### Searching crystals that contain silicon for a target density

The task is to find, among 16 crystals that contain silicon, the one with a density of 2.9 g/cm³ within 0.3 g/cm³. Calculations with PET-OMAD-S in UPET treat the candidates one by one.

Each candidate comes with a known mean atomic mass, given below.

```json
[
  {"candidate": "SrAlSi", "structure": "P-6m2", "mean atomic mass (u)": 47.56},
  {"candidate": "HfPtSiP", "structure": "P4/nmm", "mean atomic mass (u)": 108.16},
  {"candidate": "Ti3SiGe2", "structure": "P6_3/mmc", "mean atomic mass (u)": 52.82},
  {"candidate": "Si15C", "structure": "Amm2", "mean atomic mass (u)": 27.08},
  {"candidate": "SiGe4Sn8Pb3", "structure": "P3m1", "mean atomic mass (u)": 118.12},
  {"candidate": "Zr2Ta2SiC3", "structure": "R3m", "mean atomic mass (u)": 76.06},
  {"candidate": "Ta3NbSi4C8", "structure": "I-4m2", "mean atomic mass (u)": 52.76},
  {"candidate": "HfVSi", "structure": "P4/nmm", "mean atomic mass (u)": 85.84},
  {"candidate": "Co2NiRuSi8", "structure": "Cm", "mean atomic mass (u)": 41.86},
  {"candidate": "NbVSiC", "structure": "R3m", "mean atomic mass (u)": 45.99},
  {"candidate": "CrWSi4", "structure": "Cmmm", "mean atomic mass (u)": 58.03},
  {"candidate": "Zr2HfSiO8", "structure": "I-4", "mean atomic mass (u)": 43.08},
  {"candidate": "Ti2NbVSi4", "structure": "Pmmm", "mean atomic mass (u)": 43.99},
  {"candidate": "Ni2PtRuSi4", "structure": "Pm", "mean atomic mass (u)": 65.73},
  {"candidate": "SiGe11", "structure": "Cm", "mean atomic mass (u)": 68.92},
  {"candidate": "Ti2SiGe3", "structure": "C2", "mean atomic mass (u)": 56.95}
]
```

Among crystals that contain silicon, a higher mean atomic mass mostly goes with a higher density, according to earlier results. The search uses this to choose candidates. A calculation for Zr2HfSiO8, the first candidate, gives a density of 6.8 g/cm³. The value is too high, so Si15C, with a lower mean atomic mass of 27.08 u, comes next and gives 2.4 g/cm³. Too low. A candidate with a higher mean atomic mass follows, namely Co2NiRuSi8 at 41.86 u, and yields 5.3 g/cm³. The search ends without a match. The results so far and the rule that guides the search place the wanted crystal at a mean atomic mass between 27.08 u and 41.86 u, but no untried candidate falls in that range. The closest result belongs to Si15C, at 2.4 g/cm³.